Question: at which biaxial strain in the (100) plane does the density of ZrCu (Cmcm) reach 7.253 g/cm³, within 0.010 g/cm³? Calculations with rev-vdW-DF2 in CP2K 2026.2 answer it. The accessible settings are limited to -3, -1.5, 0, +1.5 and +3 %.

First run: 0 %, giving 7.335 g/cm³. +3 % is chosen next, because the value is too high and stretching a crystal usually lowers its density. It gives 7.174 g/cm³. The last two runs give a linear estimate of about +1.5 %. At +1.5 %, the nearest available setting, the result is 7.250 g/cm³. The result is close enough to 7.253 g/cm³, and the search is complete after three runs.